For ZnCdTe2 (P3m1), we searched for the strain along [11-20] under uniaxial stress at which the band gap equals 0.457 eV to within 0.004 eV, using optB88-vdW as implemented in CP2K 2026.2. The geometries entering these calculations come from a prior relaxation with PBE. Only the settings -2.25, -1.5, -0.75 and 0 % are accessible in these calculations.

We started at 0 %, which gives 0.535 eV. Because the first run was made at an extreme setting and its value came out too high, the search can move in one direction only. With -0.75 %, the result is 0.511 eV. Fitting a straight line to the last two points gives an estimate of about -2.44 %. The next run is at the nearest available setting, -2.25 %, and gives 0.455 eV. With this, the target of 0.457 eV is met within the tolerance, and the search is finished after three runs.

All of the runs described in this section are summarized below, in the sequence in which they were performed.

```
strain (%)  band gap (eV)
0                   0.535
-0.75               0.511
-2.25               0.455
```